For Zr5C2N3 (R-3m), the biaxial strain in the (0001) plane that gives an in-plane stress of 10.245 GPa, within 1.000 GPa, is sought here with r2SCAN in VASP. Calculations can be carried out only at the following settings: -3, -1.5, +1.5 and +3 %.

Starting at +1.5 %, the result is 7.580 GPa.

At this stage the value is too low. Given that more stretching needs more tensile stress, +3 % is the setting to try next, and it gives 14.396 GPa.

Since +1.5 % and +3 % are adjacent settings whose results enclose the target of 10.245 GPa, no further setting can be tried, and neither result is within the tolerance. The closest value is 7.580 GPa, from +1.5 %. By linear interpolation, the target would be reached at about +2.1 %.